Task: among 10 crystals that contain aluminium, find one with a formation energy of -1.07 eV/atom, within 0.05 eV/atom. Method: PET-OMat-S+D3(BJ). Program: UPET 0.3.1. One candidate per run. Known mean atomic mass of the candidates:

| candidate | structure | mean atomic mass (u) |
|---|---|---|
| AlB5N6 | Amm2 | 13.76 |
| AlAuTeSe | Pmm2 | 107.63 |
| AlGaIn4Sb6 | Cm | 107.21 |
| Al2GaInN4 | P4/mmm | 36.82 |
| AlIn3P2N2 | Amm2 | 57.68 |
| AlGa4InP6 | R3 | 50.54 |
| ScAlN2 | R3m | 24.99 |
| Al5InP6 | C222 | 36.30 |
| Al2BAsP2 | I-4m2 | 33.61 |
| YAl3N4 | P3m1 | 28.23 |

Earlier data on crystals that contain aluminium: mean atomic mass and formation energy mostly rise together. So a higher mean atomic mass points to a higher formation energy. This guides the selection.

First candidate: AlIn3P2N2. Its formation energy comes out at -0.15 eV/atom.

This is too high. The next choice is AlB5N6, whose mean atomic mass is lower, at 13.76 u. It gives -1.07 eV/atom.

The result is within the tolerance. This crystal is the answer. The search took two runs.